We sought, among 8 films that contain calcium, one with a surface energy of 1.418 J/m², within 0.020 J/m². The surface energy was calculated for one candidate at a time, using LDA in VASP 6.6.1.

Below, the candidates are listed together with their mean nearest-neighbour distance, taken from earlier calculations.

```
candidate        crystal structure    film  mean nearest-neighbour distance (Å)
Ca2CuCl2O2(100)             I4/mmm   5.7 Å                                2.261
CaMoS2Cl(100)                I-4m2   3.8 Å                                2.322
Ca2Au2Pb(100)               P4/mbm   3.9 Å                                2.890
CaTe(110)                rock salt  11.1 Å                                3.053
CaZrO3(11-20)                 P3m1   5.3 Å                                2.042
CaBe2Ge2(100)               P4/nmm   3.9 Å                                2.353
BaCa2Sb2(11-20)              P-3m1   5.1 Å                                3.082
CaZn2Sb2(11-20)              P-3m1   8.7 Å                                2.713
```

The choice of the next candidate was based on earlier results for films that contain calcium, in which a larger mean nearest-neighbour distance mostly accompanies a lower surface energy. With CaBe2Ge2(100) as the first candidate, the surface energy is 1.125 J/m². Next, CaZrO3(11-20) was chosen for its smaller mean nearest-neighbour distance of 2.042 Å, since the previous value was too low. It yields 1.421 J/m². No other candidates were needed, because this crystal meets the target of 1.418 J/m² within the tolerance.